## Tuning the strain normal to the plane of Li2Mn3NiO8 (R-3m) by biaxial strain in the (0001) plane

Goal: find the biaxial strain in the (0001) plane that brings the strain normal to the plane of Li2Mn3NiO8 (R-3m) to −0.7 % within 0.1 %, using PBE calculations in the unnamed code. Only the following settings can be run: -1, -0.5, +0.5 and +1 %.

The first run, at +0.5 %, gives −0.3 %.

Status: the value is too high. From physics, a crystal that is stretched in a plane usually gets thinner across it. I therefore ran +1 % next, which returned −0.7 %. That is within tolerance, so I stopped there.